This page tracks a search through 10 crystals with the rock-salt structure for an effective hole mass of 1.27 mₑ within 0.04 mₑ, with each candidate calculated separately in GPAW at the GLLB-SC level. The crystal structures used here had been relaxed beforehand with r2SCAN.

For each candidate, the minimum direct gap is known from earlier work, and the table below summarises it.

```
candidate  minimum direct gap (eV)
NaBr                         7.884
LiBr                         8.416
PbTe                         1.513
PbS                          1.153
MgS                          6.289
KI                           7.312
MgO                          8.398
RbI                          7.323
LiI                          7.054
LiCl                        10.533
```

Since earlier results for crystals with the rock-salt structure show that those with a larger minimum direct gap mostly have a larger effective hole mass, we let the minimum direct gap guide which candidate comes next. The search begins with PbTe, at 0.14 mₑ. Below target. A candidate with a larger minimum direct gap is taken: LiBr, minimum direct gap = 8.416 eV, giving 0.96 mₑ. Because the result is too low, we choose LiCl next, whose minimum direct gap of 10.533 eV is larger. Its value is 1.26 mₑ. This crystal therefore fulfils the search, which ends after three runs.